**A target formation energy among crystals that contain gallium**

We seek, among 9 crystals that contain gallium, a crystal whose formation energy equals −0.653 eV/atom to within 0.090 eV/atom. Each candidate is computed in turn with MACE-MPA-0 in MACE 0.3.16.

As a starting point, the table below gives the volume per atom of each candidate from earlier calculations.

```
candidate    structure  volume per atom (Å³)
Li2AlGaO4       C222_1                 11.32
GaAl3As4            Cm                 23.59
MgAlGa3CdO8        R3m                 11.08
GaIn5SbAs5          Cm                 29.79
Al2Ga3As5          R3m                 23.52
ScGa2InO6        P-3m1                 11.68
AlGaIn2O4        P-6m2                 12.97
GaAlP2           P-4m2                 20.82
GaAgTe2           P3m1                 28.09
```

Within crystals that contain gallium, previous results link a larger volume per atom mostly to a higher formation energy. The next candidate is chosen with this in mind.

We begin with Al2Ga3As5, obtaining −0.406 eV/atom. Next is AlGaIn2O4, whose volume per atom of 12.97 Å³ is smaller. Its result is −1.856 eV/atom. Following a straight line through the last two results points to a volume per atom of roughly 21.72 Å³. The nearest candidate, GaAlP2 with 20.82 Å³, gives −0.530 eV/atom. Combining the completed calculations with the search criterion places the volume per atom of the sought crystal between 12.97 Å³ and 20.82 Å³. None of the untested candidates lies within this window. Among the crystals computed so far, GaAlP2 came closest, with −0.530 eV/atom.